Finding the share of O replaced by Cl that gives Ta2O5 (Cmmm) its wanted lattice parameter c

For Ta2O5 (Cmmm), we search for the share of O replaced by Cl that brings the lattice parameter c to 4.230 Å, within 0.040 Å. Each run uses r2SCAN in VASP. The available runs use 0, 5, 10 and 20 %, and nothing lies in between.

A first run at 20 % returns 4.735 Å. The search starts at the end of the available range, but the value there is too high. As a result, every remaining candidate lies on one side, and 10 % comes next. It yields 4.224 Å. This meets the target of 4.230 Å within the tolerance, after two runs in total. If we interpolate between the runs, we expect exactly 4.230 Å at about 10.12 %.